For Ni3CuSn2Bi (Cm), the strain along [001] under uniaxial stress is varied until the uniaxial stress comes to 0.85 GPa, within 0.09 GPa. The calculations use PET-OMat-S in UPET 0.3.1. Runs are possible at -2, -1, +1 and +2 % only.

The search begins at -1 %, which gives -0.66 GPa. Because more stretching needs more tensile stress, a value that is too low calls for a move toward +1 %. That run gives 0.57 GPa.

Moving further the same way, to +2 %, gives 1.01 GPa. The search ends without a match. Interpolating linearly between +1 % and +2 % puts 0.85 GPa near +1.6 %, but no available setting lies there. +2 % comes closest, at 1.01 GPa.